**Target mean nearest-neighbour distance of Al4C3 (R-3m) reached through the biaxial strain in the (0001) plane**

The biaxial strain in the (0001) plane at which the mean nearest-neighbour distance of Al4C3 (R-3m) reaches 1.9808 Å, within 0.0006 Å, is sought by calculations with MACE-MPA-0 in MACE 0.3.16. No settings other than -1, -0.5, 0, +0.5 and +1 % were considered in the runs.

A first run at -0.5 % gives 1.9731 Å. So far the value is too low. 0 % is tried next, since stretching a crystal usually moves its atoms apart. It gives 1.9761 Å. Linear estimation from the last two results gives about +0.78 %. At +1 %, the nearest setting available, 1.9819 Å is obtained. The target is enclosed by the runs at 0 % and +1 %. The setting +0.5 %, between them, is therefore tried, giving 1.9790 Å. The search ends without a match. Between the adjacent settings +0.5 % and +1 % the target of 1.9808 Å is crossed, but both results are outside the tolerance. The nearest is +1 % with 1.9819 Å, and interpolation suggests about +0.81 %.